Finding the biaxial strain in the (010) plane at which Mn2CoNi (Pmmm) has the desired volume per atom

Calculations with MEAM, run in LAMMPS 22 Jul 2025, are used to find the biaxial strain in the (010) plane that gives Mn2CoNi (Pmmm) a volume per atom of 11.644 Å³ within 0.020 Å³. The available settings are limited to -1.2, 0, +1.2 and +2.4 %, and no runs can be made at other values.

The initial run at 0 % gives a value of 11.546 Å³. The value obtained is too low. Physically, stretching a crystal usually gives it more volume. The search accordingly proceeds to +1.2 %, with a result of 11.649 Å³. The result lies within the tolerance of the target value, so the search is complete after two runs. By interpolation between the runs, the exact value of 11.644 Å³ corresponds to about +1.14 %.